Among 12 crystals of four elements, I looked for one with a transverse speed of sound of 3.3 km/s (within 0.1 km/s), calculating the candidates one after another with PET-MAD-S 1.6 in UPET.

For each candidate, the volume per atom is known from previous calculations and is shown below.

```
candidate    structure  volume per atom (Å³)
Li2La2Si2Ge     Cmc2_1                21.377
TaCu3As2I2        Cmm2                25.378
Li2ZrWO6            R3                10.667
GaInCdS4          Ama2                24.797
NbInS2O2          Cmmm                16.527
GaInBiAs          Pmm2                30.127
Zn2Cd2SeS3        P3m1                23.190
Zr2HfV2N5         R-3m                10.655
NaLiGa2Te4         I-4                32.249
HfW2MoSi5           Cm                14.560
Zr2HfNbN4        P-6m2                11.530
Y4P2SeS2         P-42m                30.310
```

In earlier results for crystals of four elements, those with a larger volume per atom have mostly had a lower transverse speed of sound, and this guides the choice here.

1. Starting with GaInBiAs, the calculation gives 1.9 km/s.
2. That is too low, so the next candidate should have a volume per atom that is smaller: NbInS2O2, with 16.527 Å³. It gives 3.2 km/s.

Since this meets the target value 3.3 km/s, the search is finished.